This search looked for the biaxial strain in the (0001) plane that brought the density of Cd2HgSeS2 (P3m1) to 6.091 g/cm³, with a tolerance of 0.008 g/cm³, using PBEsol in GPAW 26.7.0. Runs were possible only at the following settings: -2.4, -1.6, -0.8 and 0 %.

The search began at 0 %, which gave 6.043 g/cm³.

Because stretching a crystal usually lowers its density, a result that was too low indicated which side to search next. The workflow ran -0.8 % and obtained 6.095 g/cm³.

This met the target: at -0.8 % the value was 6.095 g/cm³, after two runs in total.